## Search among crystals that contain sulfur for a crystal with a given band gap

I want to find, among 10 crystals that contain sulfur, one with a band gap of 0.569 eV, within 0.100 eV. I compute the candidates one after another with LDA in GPAW 26.7.0 with local orbitals. I took the crystal structures from a previous relaxation with r2SCAN.

The mean atomic mass is already known for each candidate:

| candidate | structure | mean atomic mass (u) |
|---|---|---|
| In2S3 | P-3m1 | 65.16 |
| Mg2SeS | P-4m2 | 39.91 |
| Sn2SO3 | R-3m | 52.91 |
| AlHgSbS | R3m | 95.35 |
| GaAgHg2Se2S2 | Fmm2 | 100.10 |
| Ag2HgSnTe2S2 | Fmm2 | 106.80 |
| Ca2SeS | P-4m2 | 47.80 |
| Ga2Se2S | Cm | 65.89 |
| RbYS2 | R-3m | 59.62 |
| BaAg2GeSe3S | Cm | 86.83 |

Among crystals that contain sulfur, a higher mean atomic mass has mostly gone with a smaller band gap in earlier results. I let this guide my choice.

For the first candidate, AlHgSbS, the result is 0.000 eV. Since the result falls short of the target, I choose BaAg2GeSe3S, with a lower mean atomic mass of 86.83 u. It yields 0.000 eV. The value is below the target. I move to Ga2Se2S, whose mean atomic mass is lower (65.89 u), and obtain 0.338 eV. From a straight line through the previous two points, I expect the target at a mean atomic mass of roughly 51.58 u. I calculate Sn2SO3 (52.91 u), the nearest one left, and obtain 1.758 eV. Drawing a straight line through the last two results gives a mean atomic mass of about 63.78 u for the target. Of those left, In2S3 is closest, at 65.16 u. The result is 0.597 eV. The target of 0.569 eV is met by In2S3, with 0.597 eV. This concludes the search after five runs.